Target: a mean nearest-neighbour distance of 2.57 Å for ZnSe (P6_222), within 0.01 Å. Parameter: share of Zn replaced by Cd. Method: optPBE-vdW in VASP. Permitted settings for the runs: 0, 33.3, 66.7, 83.3 and 100 %.

A first calculation at 100 % yields 2.73 Å.

Run 1 was made at an extreme setting. Its result exceeds the target, which leaves the settings on one side as the only candidates. 66.7 % follows and yields 2.63 Å.

A linear estimate from the last two points puts the target near 47 %. The run at 33.3 %, the closest available setting, gives 2.57 Å.

This is within the tolerance, and the search ends.

The runs described above are listed below in the order in which they were performed.

```
share replaced (%)  mean nearest-neighbour distance (Å)
100                                                2.73
66.7                                               2.63
33.3                                               2.57
```